The task in this exercise is to find the biaxial strain in the (010) plane that brings the density of Al7InP4N4 (Cm) to 3.17 g/cm³, to within 0.01 g/cm³, using PBE as implemented in VASP. Calculations are available only at the following settings: 0, +1, +2 and +3 %.

Starting at +2 %, the calculation yields 3.12 g/cm³. Recall that stretching a crystal usually lowers its density. The value so far being too low, the next run takes 0 %, and the result is 3.21 g/cm³. From a linear estimate based on the last two results, the target lies near +0.9 %. At +1 %, the closest setting, the result is 3.17 g/cm³. Here the result meets the target within the tolerance, and the search is complete after three runs.